Which of 12 crystals that contain lead has a Young's modulus of 135.8 GPa, within 5.0 GPa? To find out, the Young's modulus was calculated for one candidate after another with SevenNet-l3i5 in SevenNet.

Values of the mean nearest-neighbour distance from earlier calculations are available for all the candidates and are listed in the table.

| candidate | mean nearest-neighbour distance (Å) |
|---|---|
| MgPbTeSe (R3m) | 2.949 |
| Zr2SnPbO6 (P4/mmm) | 2.274 |
| Zr3Hf3AlPb (R-3) | 2.848 |
| Al2PbC2 (P-3m1) | 2.225 |
| CsPbIF2 (P4/mmm) | 2.884 |
| BaSrPb2O6 (P4/mmm) | 2.332 |
| SrZrHfPbO6 (Pm) | 2.163 |
| Sr2TiPbO6 (P4/mmm) | 2.162 |
| TiPbSeO2 (P4/mmm) | 2.288 |
| CdPb5Se2S4 (C2/m) | 2.873 |
| SnPbSO2 (P4/mmm) | 2.335 |
| ZnPbSb4O12 (P-31m) | 2.061 |

In earlier results for crystals that contain lead, the mean nearest-neighbour distance and the Young's modulus mostly move in opposite directions, with a larger mean nearest-neighbour distance going with a lower Young's modulus, and this guided the choice. First, Sr2TiPbO6 was calculated, and the result is 186.9 GPa. Since the result is too high, I moved to SnPbSO2, whose mean nearest-neighbour distance is larger at 2.335 Å, and this gives 126.9 GPa. A linear estimate based on the last two results suggests a mean nearest-neighbour distance of about 2.309 Å. Of the remaining crystals, TiPbSeO2 (2.288 Å) lies nearest to this, and its result is 130.1 GPa. The result falls short of the target, so Zr2SnPbO6 was chosen for its smaller mean nearest-neighbour distance (2.274 Å). It gives 178.2 GPa. The search therefore ended without a match. On the basis of the results so far and the rule guiding the search, the crystal being sought should have a mean nearest-neighbour distance between 2.274 Å and 2.288 Å, yet none of the untried candidates falls within that range. The closest result was that of TiPbSeO2, at 130.1 GPa.